Target effective electron mass: 0.221 mₑ, within 0.020 mₑ. Candidates: 15 crystals of space group I-4. Calculated one by one, PBEsol, VASP 6.6.1.

Known from earlier runs: the minimum direct gap of each candidate. See the table.

```
candidate,minimum direct gap (eV)
ZnCdSi2As4,0.8
LiZnPTe4,1.1
Ga2CdGeN4,0.9
ZrSi2GeO8,2.4
TlAsO4,2.0
Cd2SiSnP4,1.2
CuAgHgSiS4,0.4
BPO4,7.5
MgSO4,5.7
LiCdAgSiSe4,1.2
Li2BeSnS4,2.5
Cd4SiSnO8,1.0
CaGaInTe4,0.8
HfSi2SnO8,3.0
KLaZrSnO6,3.8
```

For crystals of space group I-4, a larger minimum direct gap mostly goes with a larger effective electron mass. That is from earlier results. We use it to pick the next candidate.

First candidate: BPO4. Effective electron mass: 0.575 mₑ.

The value is too high. With a smaller minimum direct gap of 3.8 eV, KLaZrSnO6 is next and gives 0.717 mₑ.

Wrong direction with KLaZrSnO6, despite its minimum direct gap. Keep searching. Over target, so smaller minimum direct gap next. Candidate CuAgHgSiS4, minimum direct gap 0.4 eV. Result: 0.113 mₑ.

From the last two results, a straight line points to a minimum direct gap of about 1.0 eV. Ran Cd4SiSnO8 (1.0 eV): 0.219 mₑ.

So this crystal meets the target of 0.221 mₑ. Search finished after four runs.